Target for this search: a band gap of 0.93 eV for B3P2N (Imm2), within 0.01 eV, set by choosing the biaxial strain in the (100) plane. The runs are done with GLLB-SC in GPAW. These results rest on structures relaxed earlier with PBEsol. For now, the runs are limited to the settings 0, +1, +2 and +3 %.

A first run at 0 % comes out at 1.03 eV.
Starting from an end setting gave a result that is too high. The search therefore proceeds in the one direction left open, to +1 %, where the result is 0.98 eV.
Using a straight line through the two latest results gives about +2.0 %, and the run at +2 %, the nearest setting, gives 0.93 eV.
That is close enough to 0.93 eV, and the search stops after three runs.